# Dependence of the mean nearest-neighbour distance of MgCd3Te2Se2 (Pm) on share of Te replaced by S

This experiment determines, with PBEsol in GPAW, the share of Te replaced by S at which MgCd3Te2Se2 (Pm) has a mean nearest-neighbour distance within 0.0050 Å of 2.5436 Å. No setting other than 0, 25, 50, 75 and 100 % can be used in the runs.

At 75 % the first result is 2.5532 Å. The value exceeds the target, and one run does not show which way to go, so 25 % is tried next. It gives 2.6059 Å. The result moved away from the target, so the direction is reversed and 100 % is tried, yielding 2.5266 Å. No setting meets the tolerance. The target of 2.5436 Å lies between the results for the neighbouring settings 75 % and 100 %, but neither result is close enough. The nearer is 75 %, with 2.5532 Å. A straight line between the two results reaches the target at about 84 %.